We want to know at which biaxial strain in the (010) plane the in-plane stress of ZrHf2Ti2N5 (Cm) comes to 10.6 GPa, allowing a deviation of 1.0 GPa. Calculations with PET-OMat-S in UPET give the answer. You may choose only among -2.4, -1.2, +1.2 and +2.4 %, since no other settings can be run.

At +1.2 %, the first run gives a value of 6.0 GPa. To correct a value that is too low, we use the fact that more stretching needs more tensile stress. This leads to +2.4 %, and the run gives 11.0 GPa.

With this result close enough to 10.6 GPa, the search ends after two runs. For exactly 10.6 GPa, interpolation between the runs gives a setting of about +2.30 %.